## Adjusting biaxial strain in the (001) plane to obtain a given mean nearest-neighbour distance for FeCoN2 (P-4m2)

Aim: the biaxial strain in the (001) plane that brings the mean nearest-neighbour distance of FeCoN2 (P-4m2) to 1.811 Å, within 0.001 Å. Method: PBEsol in VASP 6.6.1. My calculations are restricted to the settings 0, +0.8, +1.6 and +2.4 %, so I cannot evaluate any value in between.

I start at 0 %. The result is 1.807 Å.

So far the value is too low. It is known that stretching a crystal usually moves its atoms apart. I therefore choose +1.6 % as the next setting and obtain 1.814 Å.

The linear estimate from the last two runs is about +0.91 %. The closest setting is +0.8 %. It gives 1.811 Å.

With this the target is met, and I close the search after three runs.